### Searching among crystals that contain cobalt for a particular maximum zone-centre phonon frequency without LO shift

I had 15 crystals that contain cobalt and wanted one with a maximum zone-centre phonon frequency without LO shift of 185.0 cm⁻¹, give or take 8.0 cm⁻¹. Using LDA in the unnamed plane-wave code, I calculated the maximum zone-centre phonon frequency without LO shift for one candidate after another.

Before choosing, it helps to look at the mean nearest-neighbour distance of the candidates, which earlier calculations have already supplied. The table below gathers them.

| candidate | mean nearest-neighbour distance (Å) |
|---|---|
| Mn4Co3Pt (P4/mmm) | 2.44 |
| CoSb6Te2 (P-62m) | 2.86 |
| CaCoNiSi2 (I-4m2) | 2.39 |
| Mn4Co3Ni (P4/mmm) | 2.41 |
| Mn4FeCo3 (P4/mmm) | 2.39 |
| CoPdTe4 (P2/m) | 2.53 |
| CoSi2 (fluorite) | 2.28 |
| MnCoRhGe (F-43m) | 2.51 |
| CoSb6S2 (P-62m) | 2.80 |
| FeCo2Ni (P4/mmm) | 2.43 |
| Co2W (CdI2 type) | 2.43 |
| InCo4Sn2Sb (I4/mmm) | 2.49 |
| ZnCo6GeC2 (P4/mmm) | 1.97 |
| CoAs6Te2 (P-62m) | 2.61 |
| CoP6Te2 (P-62m) | 2.45 |

Earlier results for crystals that contain cobalt show that those with a larger mean nearest-neighbour distance mostly have a lower maximum zone-centre phonon frequency without LO shift, and I used this to guide my choice.

I began with CoSi2 and got 347.5 cm⁻¹. The result is above the target, so I picked InCo4Sn2Sb, whose mean nearest-neighbour distance is larger at 2.49 Å. It gives 245.1 cm⁻¹. Fitting a straight line to the last two results suggests a mean nearest-neighbour distance of about 2.61 Å. The nearest remaining candidate, CoAs6Te2 with 2.61 Å, gives 185.6 cm⁻¹. With this, the search is over: this crystal is the one I was after.